### Finding a crystal with a target formation energy among crystals that contain germanium

We look for a formation energy of -2.58 eV/atom, within 0.10 eV/atom, among 13 crystals that contain germanium, calculating one candidate at a time with MACE-MPA-0+D3(BJ) in MACE. Here are the candidates with their known mean atomic mass:

```
candidate           mean atomic mass (u)
Zr2GeSnO8 (I-42m)                     42
Si2GeN4 (Imma)                        26
Si3Ge6SnPb2 (P31m)                    88
Zn2GeP2Cl2 (C2)                       48
SiGe2PbO8 (Cmmm)                      42
MgGeO3 (Cmcm)                         29
GeSnO4 (I-4)                          43
SiGeSn2O8 (R3m)                       39
SiGe3N4O2 (P1)                        33
GePbAs2 (Cm)                         107
Si3GeO8 (P312)                        24
ZrGeO4 (Pmn2_1)                       38
Mg2GeSnO6 (R3)                        34
```

In earlier results for crystals that contain germanium, the formation energy mostly rises with the mean atomic mass, so a higher mean atomic mass points to a higher formation energy. This guides our choice.

Candidate one is GePbAs2, and its formation energy is 0.15 eV/atom.

To come down, we choose GeSnO4, whose mean atomic mass is lower, at 43 u. Its result is -1.67 eV/atom.

That is too high, so the next crystal should have a lower mean atomic mass: Si2GeN4, with 26 u. It gives -0.80 eV/atom.

This is a step in the wrong direction: Si2GeN4 breaks the rule of thumb. More than mean atomic mass matters here, and we keep looking. Since the value is too high, the next candidate has a lower mean atomic mass: Si3GeO8 with 24 u, giving -2.67 eV/atom.

That matches -2.58 eV/atom closely enough, and we have found our crystal.